This search looks for the strain along [001] under uniaxial stress at which the density of MnNiSb (half-Heusler) comes to 7.566 g/cm³, to within 0.006 g/cm³. PBE calculations, run in VASP. We can compute at -1.2, 0, +1.2 and +2.4 %, and at no setting in between.

Run 1: 0 %, result 7.579 g/cm³.

As stretching a crystal usually lowers its density, a value that is too high calls for a step toward +1.2 %. That run gives 7.548 g/cm³.

0 % and +1.2 % are adjacent settings whose results enclose 7.566 g/cm³. Neither is within tolerance, so the search stops without a match. 0 % is nearer, at 7.579 g/cm³. By linear interpolation the target would be reached at about +0.5 %.